**Screening crystals of three elements by mean nearest-neighbour distance**

One at a time, candidates from 15 crystals of three elements are calculated with r2SCAN in VASP 6.6.1 until one shows a mean nearest-neighbour distance of 2.36 Å, within 0.03 Å.

The search can draw on the mean atomic mass of each candidate, already known and given in the table below.

| candidate | structure | mean atomic mass (u) |
|---|---|---|
| SnSiO4 | Pmmm | 35.1 |
| Mg3AsP | Cmme | 35.8 |
| ZnCdPt2 | P4/mmm | 142.0 |
| Ca5TeSe4 | I4/m | 64.4 |
| Cu2SnO4 | I-42m | 44.3 |
| Nb2Co3Mo | R-3m | 76.4 |
| Al2CoRu | P4/mmm | 53.5 |
| Zn3SeS2 | Imm2 | 56.5 |
| Cd3TeS2 | Cmc2_1 | 88.2 |
| Ti3N2O3 | Cm | 27.5 |
| LaNiPd4 | Cmmm | 103.9 |
| Si2Ge11Sn3 | Pm | 75.7 |
| NiIr2Si6 | I4/mmm | 68.0 |
| MgTiS3 | Cm | 33.7 |
| Ga3InAs4 | Pm-3m | 78.0 |

For crystals of three elements, previous results indicate that the mean nearest-neighbour distance is mostly larger where the mean atomic mass is higher. The search uses this to select candidates. Ga3InAs4 is taken first, with a result of 2.72 Å. The result is too high. The next candidate therefore has a lower mean atomic mass: Mg3AsP, at 35.8 u, which gives 2.61 Å. This is too high, so a crystal with a lower mean atomic mass comes next: Ti3N2O3, with a mean atomic mass of 27.5 u. It gives 1.94 Å. A straight line through the last two results puts the target at a mean atomic mass of about 32.7 u. Among the crystals left, MgTiS3 comes nearest, with 33.7 u, and it gives 2.39 Å. The result agrees with 2.36 Å within the tolerance, which identifies this crystal as the one sought.